### Thickness of a film with (100) faces needed for a chosen mean nearest-neighbour distance in Na2TeO3 (Pma2)

At which thickness of a film with (100) faces does the mean nearest-neighbour distance of Na2TeO3 (Pma2) reach 2.058 Å, within 0.001 Å? We answer this with PBE calculations in VASP. The search is limited to 5.3, 10.6, 15.9 and 21.2 Å. Runs at other settings are not possible.

At 15.9 Å, the first run gives 2.060 Å. That is too high. We need a second point to see the trend and choose 21.2 Å. The result is 2.058 Å. The result meets the tolerance. We stop here.